The task is to find, among 12 films that contain silicon, a crystal with an ionisation energy of 5.2 eV give or take 0.1 eV. We work through the candidates one by one, using LDA in GPAW 26.7.0. For the geometry, we relied on structures that had already been relaxed with PBEsol. From earlier calculations, we already know the band gap of each candidate. The table below lists these values.

```
candidate      crystal structure                    film  band gap (eV)
ZrSiSeO3(110)                  –  9 Å, Se at the surface            1.2
Si2GeN4(010)              P2_1/m                   7.4 Å            1.0
Sc2Si2O7(110)               C2/m                  15.2 Å            4.0
SiGeN2O(010)                  Cc                   5.6 Å            2.2
Si3GeSn2(100)              I-4m2         6.2 Å, H-capped            1.0
Si3Ge(11-20)                 R3m         9.7 Å, H-capped            0.9
ZrSiO4(110)                    –   9 Å, O at the surface            4.2
SiGeO4(110)               I4_1md                   6.5 Å            2.9
SiGe(110)            zinc blende        17.7 Å, H-capped            0.7
Si5Ge(010)                  Imm2         5.8 Å, H-capped            1.4
SiC(110)             zinc blende        13.9 Å, H-capped            1.6
Si3N4(0001)               P6_3/m                   5.8 Å            2.3
```

For films that contain silicon, earlier results point to a simple trend: the band gap and the ionisation energy tend to rise together, so a larger band gap mostly means a higher ionisation energy. That trend guides our choice.

We begin with Si5Ge(010), which gives 4.8 eV.

The result is below the target. We therefore move to a larger band gap and try SiGeN2O(010) (2.2 eV), which gives 6.5 eV.

A linear estimate from the last two results suggests a band gap of roughly 1.6 eV. SiC(110), with 1.6 eV, is the nearest candidate left, and its result is 5.2 eV.

This crystal matches the target of 5.2 eV, so the search ends after three runs.